### HfTiW2O8 (Cmm2): choosing the biaxial strain in the (001) plane to reach a target density

The question here is at which biaxial strain in the (001) plane the density of HfTiW2O8 (Cmm2) reaches 8.41 g/cm³, within 0.01 g/cm³. We answer it with revPBE calculations in SIESTA. Only the settings -1.5, -0.75, 0, +0.75 and +1.5 % can be computed, and the search is restricted to these values.

A first run at 0 % yields 8.46 g/cm³.

The result so far is too high, and stretching a crystal usually lowers its density. On that basis the search continues with +0.75 %, which returns 8.41 g/cm³. Since this is within the tolerance, we stop here.